The search here runs through 9 crystals of two elements, looking for a minimum optical phonon frequency of 83 cm⁻¹ within 6 cm⁻¹. Each candidate is calculated in turn with PBEsol, using VASP 6.6.1. Each candidate's volume per atom has been calculated before, and the values are listed below.

```
candidate   structure  volume per atom (Å³)
Ti3Hg           Pm-3n                16.789
RhTe        NiAs type                19.472
Mn3Ge      Cu3Au type                11.601
TiC           WC type                10.520
ZnAu        NiAs type                18.070
FeS2             Pa-3                12.605
V3Pt            Pm-3n                13.431
TaAl12           Im-3                16.970
BaGe2       CdI2 type                26.897
```

Guided by earlier results for crystals of two elements, the search relies on the finding that those with a larger volume per atom mostly show a lower minimum optical phonon frequency.

A calculation for V3Pt opens the search and yields 93 cm⁻¹. Above the target, then. Next in line is Ti3Hg, chosen for its larger volume per atom of 16.789 Å³, and it gives 93 cm⁻¹. Too high, then. Next is ZnAu, whose volume per atom of 18.070 Å³ is larger, and it yields 82 cm⁻¹. That matches the target of 83 cm⁻¹, so this crystal is the one sought.